Search log for Bi2Te2S (R-3m): which biaxial strain in the (0001) plane gives a density of 7.603 g/cm³, with a tolerance of 0.007 g/cm³? Each point is a PBE+D3(BJ) calculation in Quantum ESPRESSO 7.5. We can run at -0.8, 0, +0.8 and +1.6 %, with nothing in between.

A first run is made at -0.8 % and gives 7.745 g/cm³. Because stretching a crystal usually lowers its density, a value that is too high means stepping toward 0 %. Result: 7.691 g/cm³. From the last two runs, a linear estimate gives roughly +1.30 %. The closest setting that can be run is +1.6 %, and it yields 7.599 g/cm³. That is within tolerance, so the search stops here.